Calculations with PET-OMat-S in UPET were used to find the pressure at which Si3Ge (P2_1/m) has a maximum zone-centre phonon frequency without LO shift of 510 cm⁻¹, within 1 cm⁻¹. No runs can be made at settings other than 0, 1.5, 3 and 4.5 GPa.

The first run, at 0 GPa, gave 491 cm⁻¹.

Since the first run already used an extreme setting and its value came out too low, the search could only continue in one direction. The next run was made at 1.5 GPa, which gave 502 cm⁻¹.

The last two runs, joined by a straight line, reach the target at about 2.6 GPa. The run at 3 GPa, the nearest available setting, gave 510 cm⁻¹.

This agrees with the target of 510 cm⁻¹ within the tolerance. In total, three runs were made.